## Tuning the volume per atom of PbClF (P4/nmm) by pressure

This search concerned the pressure needed for PbClF (P4/nmm) to reach a volume per atom of 19.76 Å³, within 0.08 Å³. The volume per atom was calculated with PBEsol, using Quantum ESPRESSO. The calculations were restricted to the settings 0, 2, 4 and 6 GPa, and no other values were accessible.

The first value obtained, at 4 GPa, was 18.64 Å³.

At this stage the result was too low. It is known that pressure lowers the volume per atom, so the search moved to 0 GPa. There the value was 19.77 Å³. Since this fell within the tolerance, the search stopped after two runs.